# The pressure at which TiWO4 (Pmn2_1) reaches the mean nearest-neighbour distance I was after

Using vdW-DF-cx in SIESTA 5.4.2, I looked for the pressure at which the mean nearest-neighbour distance of TiWO4 (Pmn2_1) equals 1.940 Å to within 0.001 Å. Only the following settings could be computed: 0, 2, 4, 6 and 8 GPa.

I began with 0 GPa, which gives 1.944 Å. So far the value was too high. It is well established that pressure usually brings the atoms closer together, so the next setting to try was 4 GPa, and it gave 1.936 Å. The linear estimate from the last two runs is about 2.0 GPa. The nearest setting I can use is 2 GPa, which gives 1.940 Å. That result lies within the tolerance, so three runs were all it took.

Laid out in one place, and in the order in which they were made, the runs look like this.

```
pressure (GPa),mean nearest-neighbour distance (Å)
0,1.944
4,1.936
2,1.940
```